## Searching crystals that contain chlorine for a target bulk modulus

The question is which of 14 crystals that contain chlorine comes within 2 GPa of a bulk modulus of 29 GPa. Calculations with PET-OMat-S in UPET check one candidate at a time.

Earlier calculations supply the formation energies listed here for all candidates.

```
candidate           structure  formation energy (eV/atom)
Na3Li2Cl5                C2/m                     −1.9397
Li2FeCl4                 Cmmm                     −1.4999
Sr2PCl                   R-3m                     −1.7544
Ce2Br3Cl3                  Pm                     −2.2373
Ni2Sb2PCl                P2_1                     −0.2495
Sc2Mn2N3Cl3             P-6m2                     −0.9207
LaTaP2Cl2                R-3m                     −0.7495
NaAuCl2                P4/mmm                     −0.9596
SrCaAsCl                 Pmmm                     −1.6536
Li6VBr7Cl                I4mm                     −1.5583
ScAlCl6                   R-3                     −1.9141
CsRbInAgCl6             F-43m                     −1.5413
K3BaSe2Cl              P4/mmm                     −1.5522
CsHgCl3      cubic perovskite                     −1.3356
```

Among crystals that contain chlorine, earlier results show that a higher formation energy mostly goes with a higher bulk modulus. This guides the choice. The first calculation treats Ni2Sb2PCl and yields 80 GPa. That is too high, so the next candidate has a lower formation energy: Sr2PCl, at −1.7544 eV/atom. It gives 30 GPa. That is within the tolerance, so this crystal is the one sought. The search stops here.